The question is which of 12 crystals of space group C2 has a shear modulus of 80.1 GPa within 3.0 GPa. To answer it, we calculate the shear modulus with rigid-ion Morse in LAMMPS, taking the candidates one by one.

Earlier calculations provide the volume per atom for each of the candidates, and we collect these values in the table that follows.

```
candidate      volume per atom (Å³)
SiSn3O8                        12.4
SnSiO4                         19.9
ZnSi2SnO7                      11.5
Ca2SiGeSn2O10                  12.9
CaZn2O3                        13.5
MgZn3Ge4O12                    12.9
MgZn3Si4O12                    11.1
TiGe4SnO12                     13.3
ZnSi2GeO7                      10.4
Si2SnO6                        14.8
MgZn5O6                        11.7
ZrTiGe4O12                     13.5
```

Within crystals of space group C2, earlier results show that a lower shear modulus is mostly found together with a larger volume per atom, and we let this guide the choice. Our first choice is MgZn5O6, for which we obtain 36.5 GPa. As the last result is too low, we pick ZnSi2GeO7, whose volume per atom of 10.4 Å³ is smaller, and find 80.7 GPa. With this result inside the tolerance, we have found the crystal we were looking for.